## Searching among single layers for a prescribed effective electron mass

The question here is which of 11 single layers has an effective electron mass of 0.895 mₑ, within 0.030 mₑ. The effective electron mass is calculated with rVV10 in the unnamed plane-wave code, for one candidate at a time. The table below gives the band gap of every candidate, taken from earlier calculations.

```
candidate   band gap (eV)
MoS2                1.597
InGeTe3             0.708
Tl2O                0.961
PbSeO3              3.518
Bi3SbTe5Se          0.821
MnZnCl4             1.714
SnS2                1.432
MoSe2               1.397
MoTe2               1.032
Sb6Te4Se4S          0.665
ScInTe3             0.423
```

For single layers, earlier results suggest a simple guide: a larger band gap usually comes with a larger effective electron mass. The choice of candidates follows this rule.

We begin with InGeTe3, for which the calculation gives 0.098 mₑ. Being too low, this points towards a larger band gap. The candidate PbSeO3, with a band gap of 3.518 eV, gives 0.916 mₑ. With this value inside the tolerance, the crystal in question has been found.